At which share of Al replaced by In does AlP (zinc blende) have a mean nearest-neighbour distance of 2.429 Å? We accept a deviation of 0.009 Å. The calculations use WC in SIESTA. Only the settings 0, 25, 50, 75 and 100 % can be used for the runs.

The search starts at 25 %, with a result of 2.407 Å. The result is below the target. To find the direction, we run at 75 %. This gives 2.458 Å. A straight line through the last two runs reaches the target at about 47 %. The nearest available setting is 50 %. It gives 2.433 Å. We are close enough to 2.429 Å now, so we stop. In total we made three runs.